Locating a prescribed lattice parameter a among crystals of space group Pm-3

Of 14 crystals of space group Pm-3, one with a lattice parameter a of 5.09 Å, within 0.05 Å, is sought. Each candidate is calculated in turn with MACE-MPA-0 in MACE.

Candidates and their known mean atomic mass:

| candidate | mean atomic mass (u) |
|---|---|
| BaMgPt6O8 | 91.26 |
| Cr6CdGe | 62.13 |
| V6NiSi | 49.05 |
| V6OsGe | 71.06 |
| Nb6InSi | 87.54 |
| SrMgPt6O8 | 88.15 |
| CaMgPt6O8 | 85.18 |
| Cr6AlGa | 51.09 |
| Cr6GaPb | 73.61 |
| CoPtMo6 | 103.71 |
| AlPtMo6 | 99.72 |
| V6NiCu | 53.49 |
| Nb6GaIn | 92.75 |
| Nb6InSn | 98.87 |

Trend for crystals of space group Pm-3 from earlier results: higher mean atomic mass, mostly larger lattice parameter a. The candidates are chosen accordingly. Starting with BaMgPt6O8, the lattice parameter a comes out as 5.88 Å. Above the target, so the choice moves to a lower mean atomic mass. V6NiSi (49.05 u) gives 4.66 Å. The last two results, joined by a straight line, place the target near a mean atomic mass of 63.93 u. Cr6CdGe, with 62.13 u, comes nearest and gives 4.69 Å. Too low. Next candidate, higher in mean atomic mass: CaMgPt6O8 (85.18 u), with 5.81 Å. A straight line through the last two results puts the target at a mean atomic mass of about 70.36 u. Nearest among those left: V6OsGe (71.06 u), which gives 4.75 Å. Linear estimate from the last two results: mean atomic mass about 75.59 u. Closest remaining candidate: Cr6GaPb, at 73.61 u. Result: 4.76 Å. After six runs, the search ends without a match. The results and the search rule place the required mean atomic mass between 73.61 u and 85.18 u, and none of the untried candidates falls in that range. The nearest value obtained is Cr6GaPb's, 4.76 Å.